The question is which strain along [111] under uniaxial stress brings the phonon-limited hole mobility at 300 K of AlAs (zinc blende) to 250.90 cm²/(V s), within 9.00 cm²/(V s). Each run uses PBEsol in Quantum ESPRESSO 7.5. For the mobility, the bands were fitted to HSE06 in VASP, and the electron–phonon couplings come from a GGA in Quantum ESPRESSO. Only the settings 0, +0.75, +1.5 and +2.25 % are available for runs.

A first calculation at +2.25 % yields 297.81 cm²/(V s). The first run used the extreme setting and gave a value that is too high, so only settings on one side remain. The next is +0.75 %, which gives 223.39 cm²/(V s). The last two runs, joined by a straight line, point to about +1.30 %. +1.5 % is the closest available and gives 270.85 cm²/(V s). No setting meets the target of 250.90 cm²/(V s). It lies between the results of the neighbouring settings +0.75 % and +1.5 %, but neither is within tolerance. The closest is +1.5 %, at 270.85 cm²/(V s). A straight line between the two results reaches the target at about +1.18 %.